Among 13 crystals that contain iron, a crystal is sought whose band gap is 3.49 eV, within 0.10 eV. Each candidate is calculated in turn with HSE03, using VASP 6.6.1. The crystal structures had been relaxed beforehand with a different method, PBE. Each candidate's mean atomic mass is known beforehand and given in the table.

```
candidate         structure  mean atomic mass (u)
Fe2SnPbO6                R3                    53
GaFeAs2O6               R3m                    37
HfFe2PbO6                R3                    59
FeSe              NiAs type                    67
TaFePb2O6             Fm-3m                    75
FeSO4                  Cmcm                    25
LaFeS3     cubic perovskite                    58
Mg2FeH6               Fm-3m                    12
FeRuSb2O6              C2/m                    50
Fe2RuBiO6                R3                    52
GaFeSb2O6                R3                    47
SrMg2FeH8             P-3m1                    17
LiScFe2O4            P4/mmm                    28
```

Within crystals that contain iron, earlier data show that crystals with a higher mean atomic mass mostly have a smaller band gap. This is used to direct the search.

The search begins with Mg2FeH6. Its band gap is calculated as 3.88 eV. The value lies above the target. The next candidate has a higher mean atomic mass: SrMg2FeH8, at 17 u, which gives 3.58 eV. This crystal fulfils the requirement. No further candidates are examined.